This section concerns the biaxial strain in the (0001) plane needed for the mean nearest-neighbour distance of Si (P6_3/mmc) to reach 2.373 Å, within a tolerance of 0.001 Å. I ran PBEsol calculations in Quantum ESPRESSO 7.5 at successive settings. Calculations can be carried out only at the following settings: 0, +1, +2 and +3 %.

The first run, at 0 %, gave 2.347 Å. It is known that stretching a crystal usually moves its atoms apart. As my value so far was too low, I moved to +2 %, where the calculation gave 2.371 Å. This step went the right way but fell short, so the next run used +3 %. It gave 2.373 Å. With this value inside the tolerance, I stopped the search after three runs in total.